**Screening films that contain arsenic for a target electron affinity**

Calculations with HSE06+D3(BJ) in VASP, done for one candidate at a time, are used to find which of 11 films that contain arsenic has an electron affinity of 4.459 eV, within 0.040 eV. All calculations use structures relaxed beforehand with PBEsol. Listed below is the band gap for each candidate, as found in earlier calculations.

```
candidate             crystal structure                     film  band gap (eV)
LiAsSe2(010)                         Cc                   13.5 Å            1.1
GaInAsP(11-20)                     P3m1                    8.1 Å            2.1
AlB3As2P2(010)                       Cm                    3.4 Å            2.1
BAs(110)                              –  14 Å, As at the surface            1.0
Ga3AlAs4(11-20)                    P3m1                    4.0 Å            2.5
CdGeAs2(110)                      I-42d                    4.2 Å            1.6
AlTlAsP(11-20)                     P3m1                    6.2 Å            1.0
InAs(110)                   zinc blende                   10.7 Å            1.3
Al2In3SbAs4(010)                     Cm                    8.5 Å            1.7
Zn2Si2BiSb2As(11-20)                  –   8 Å, Bi at the surface            0.6
Al5As4P(100)                       Imm2                    8.0 Å            1.9
```

Among films that contain arsenic, a larger band gap has mostly gone with a smaller electron affinity in earlier results, and the search uses this as a guide. For AlTlAsP(11-20), the first candidate, the result is 4.532 eV. With the value above the target, LiAsSe2(010) is tried next for its larger band gap of 1.1 eV. The result is 4.435 eV. With this crystal found, the search is complete after two runs.